At which share of Al replaced by In does the lattice parameter a of Al2O3 (R-3c) come to 5.1293 Å, to within 0.0400 Å? This question is addressed through PBEsol calculations carried out in GPAW. Runs are possible at 0, 25, 50, 75 and 100 % and at no other settings.

The initial run was made at 25 % and produced 4.9742 Å. This value is too low, and a single run does not show in which direction to proceed. A second run was therefore made at 75 %, giving 5.3328 Å. On a straight-line estimate through the last two results, the target lies at about 47 %. The next run was therefore made at 50 %, the nearest possible setting, and gave 5.1533 Å. The tolerance is met, and the search is accordingly closed.